This report tracks a search for the pressure that brings the lattice parameter a of TaNbP2 (P-6m2) to 3.272 Å within 0.005 Å, using r2SCAN in the unnamed plane-wave code. Only the settings 0, 4, 8 and 16 GPa are available for runs.

Run 1 at 0 GPa gives 3.325 Å. The value so far is too high. Since pressure usually shortens the lattice parameters, the next run used 4 GPa, which gave 3.298 Å. By a straight line through the last two points, the target lies near 7.9 GPa. At 8 GPa, the closest available, the result is 3.273 Å. The target, 3.272 Å, is met within tolerance. Search complete.